The aim is to find, among 11 films that contain oxygen, one with an ionisation energy of 7.27 eV, give or take 0.10 eV. Candidates are calculated one by one with PBE+D3 in CP2K 2026.2.

Each candidate's mean nearest-neighbour distance is available from earlier work, summarised here:

| candidate | crystal structure | film | mean nearest-neighbour distance (Å) |
|---|---|---|---|
| BAsO4(100) | I-4 | 4.5 Å | 1.504 |
| MgZnO2(110) | – | 8 Å, Zn at the surface | 2.120 |
| Bi2SO2(100) | I4/mmm | 7.6 Å | 2.331 |
| TeO2(001) | P4_32_12 | 5.6 Å | 1.960 |
| SrCO3(001) | Pnma | 12.7 Å | 1.556 |
| ZnCd3O4(010) | C2/m | 4.9 Å | 2.050 |
| Cd2As2O7(110) | C2/m | 16.7 Å | 1.815 |
| LaLuO3(11-20) | P3m1 | 7.5 Å | 2.191 |
| CuBiTeO(100) | P4/nmm | 8.0 Å | 2.364 |
| Al2O3(100) | C2/m | 17.4 Å | 1.794 |
| SiGeO4(010) | Pc | 10.2 Å | 1.655 |

Earlier results for films that contain oxygen show that those with a larger mean nearest-neighbour distance mostly have a lower ionisation energy, which helps guide the choice.

1. First up is CuBiTeO(100), which gives 3.83 eV.
2. That is too low, so a crystal with a smaller mean nearest-neighbour distance is next: SiGeO4(010), whose mean nearest-neighbour distance is 1.655 Å. It gives 7.98 eV.
3. Joining the last two results with a straight line suggests a mean nearest-neighbour distance near 1.776 Å. Among those left, Al2O3(100) is nearest with 1.794 Å. It comes out at 6.82 eV.

The results so far, together with the search rule, narrow the wanted mean nearest-neighbour distance to between 1.655 Å and 1.794 Å. Unfortunately, no candidate left to try falls there, so the search ends here. The closest value we saw was 6.82 eV, for Al2O3(100).